Which of the crystals that contain rubidium has the wanted band gap

I want to find, among 14 crystals that contain rubidium, one with a band gap of 1.7 eV within 0.2 eV. Each candidate is calculated separately with HSE06@PBE in GPAW. The structures used here had already been relaxed with PBE.

I use the known mean atomic mass of the candidates, given in the following table.

| candidate | structure | mean atomic mass (u) |
|---|---|---|
| RbK3Cl2F2 | Pm | 39.0 |
| Rb2PtBr6 | Fm-3m | 93.9 |
| Rb3BiSbCl9 | P3m1 | 64.7 |
| RbSb2S4 | P-1 | 65.3 |
| CsRb3Br2F2 | I4/mmm | 73.4 |
| RbSrLaMoO6 | F-43m | 50.4 |
| Rb2Se5 | P2_12_12_1 | 80.8 |
| Rb2SnPbI6 | P4/mmm | 125.8 |
| RbSnBr3 | cubic perovskite | 88.8 |
| Rb5LiS6 | Amm2 | 52.2 |
| RbKNb2O6 | P4mm | 40.6 |
| Rb2ZrF6 | P-3m1 | 41.8 |
| CsRbSnBr6 | F-43m | 90.7 |
| RbCa2Nb3O10 | P4/mmm | 37.8 |

I choose using a trend from earlier results for crystals that contain rubidium: where the mean atomic mass is higher, the band gap is mostly smaller.

The first candidate is RbKNb2O6. Its band gap is 3.6 eV.

To bring the value down I need a higher mean atomic mass, so I calculate Rb3BiSbCl9 (64.7 u) and find 3.5 eV.

Too high. I move to a higher mean atomic mass and choose RbSnBr3 (88.8 u), which gives 1.0 eV.

A linear estimate from the last two results gives a mean atomic mass of about 82.1 u. The closest remaining candidate is Rb2Se5 (80.8 u), which yields 1.8 eV.

The result is within the tolerance, so this is the crystal I wanted.